This section looks at the change in volume per atom of FeS2 (Pa-3). We look for the pressure where it equals -2.740 %, within 0.300 %. All runs use PBEsol in VASP. Only the following settings are possible for the runs: 5, 10, 15 and 20 GPa.

We begin with a run at 15 GPa. It gives -6.716 %. That is too low. To find out which way to go, we make a second run at 20 GPa. The result is -8.485 %. We draw a straight line through the last two results. It meets the target at about 3.8 GPa. So we run at 5 GPa, the closest available setting, and get -2.548 %. This is within the tolerance of the target, so the search ends.